**Screening crystals that contain aluminium by formation energy**

This search goes through 13 crystals that contain aluminium, calculating one formation energy at a time with PBEsol in Quantum ESPRESSO 7.5, until one comes within 0.10 eV/atom of -0.73 eV/atom.

From earlier calculations, the candidates have the following values of volume per atom.

| candidate | volume per atom (Å³) |
|---|---|
| YAl2GaN4 (Cm) | 12.44 |
| AlFe (CsCl type) | 11.51 |
| LiAlPCl (P6_3mc) | 22.49 |
| YAlN2 (R-3m) | 11.30 |
| Sc2AlBiO6 (P-6m2) | 12.79 |
| AlB2BiO6 (C2) | 14.13 |
| Sr2NbAlO6 (Fm-3m) | 11.71 |
| Zr2AlN (P6_3/mmc) | 16.07 |
| CaLiAlAg (F-43m) | 19.23 |
| AlCuSe2 (I-42d) | 21.21 |
| TaAlFe2 (Heusler) | 12.47 |
| AlAgS2 (P3m1) | 17.88 |
| HfAl2PbO6 (I-42m) | 10.29 |

Earlier results for crystals that contain aluminium show that those with a larger volume per atom mostly have a higher formation energy. We use this to guide the choice of the next candidate. First, we calculate AlB2BiO6. The result is -2.32 eV/atom. That is too low. Moving to a larger volume per atom, we take AlCuSe2, whose volume per atom is 21.21 Å³. Its result is -0.60 eV/atom. The linear estimate from the last two results is a volume per atom of about 20.67 Å³. The closest remaining candidate is CaLiAlAg, with 19.23 Å³, and it yields -0.17 eV/atom. The result for CaLiAlAg went the wrong way, despite the rule of thumb. The volume per atom alone does not settle the question, so we keep searching. Since the result is above the target, we look for a smaller volume per atom. AlAgS2, at 17.88 Å³, gives -0.74 eV/atom. Since this is close enough to -0.73 eV/atom, we have found the crystal and stop here after four runs.